# Biaxial strain in the (0001) plane and the in-plane stress of NbMoN2 (P-6m2)

For NbMoN2 (P-6m2), the question was at which biaxial strain in the (0001) plane its in-plane stress would equal 7.14 GPa, within 1.00 GPa. It was answered with PBEsol calculations run in VASP. The calculations could be set up only at the following settings: -2, -1, +1 and +2 %.

At −1 %, the first result was −7.07 GPa. At this point the result was too low. It is known that more stretching needs more tensile stress, so the search moved to +1 %. This gave 6.90 GPa. Since this lay within the tolerance, the search was complete.